At which strain along [100] under uniaxial stress does the volume per atom of ZrHf2TiO8 (Cmm2) reach 11.994 Å³, within 0.010 Å³? Calculations with PET-MAD-S 1.6 in UPET 0.3.1 can answer this. Runs were possible at a fixed set of settings only. These were -3, -2, -1 and 0 %.

The search begins at 0 %, with a result of 12.070 Å³.

It is known that stretching a crystal usually gives it more volume. With the value too high, the search turns to -1 %. The result there is 11.988 Å³.

The target is reached, and the search ends after two runs.

Between the runs, interpolation places the exact target of 11.994 Å³ at around -0.93 %.